Crystals of four elements: looking for a suitable effective hole mass

The question was which of 8 crystals of four elements has an effective hole mass of 2.948 mₑ, to within 0.006 mₑ. I calculated the effective hole mass for one candidate at a time with revPBE+D3 in SIESTA. For each candidate, the band gap is known from earlier work, and I've listed it below.

```
candidate,structure,band gap (eV)
Bi2Sb2Se3S3,R3m,0.3
Mg3Cd4HgSe8,Pm,1.2
ZnBe2CdSe4,Cm,2.2
BiSbTe2S,R3m,0.5
MgCd2Te2Se,P3m1,0.7
ZnCd2Hg2S5,Imm2,0.8
MgZnSi2O6,R3,4.0
Zn6Te2SeS3,P31m,1.1
```

Past results for crystals of four elements show the band gap and effective hole mass rising together for the most part, with a larger band gap generally meaning a larger effective hole mass. That shaped the order of the search. First up was BiSbTe2S, at 0.208 mₑ. The value falls short, which calls for a larger band gap. MgZnSi2O6, with 4.0 eV, gave 2.946 mₑ. So this is the crystal in question, and the search ended after two runs.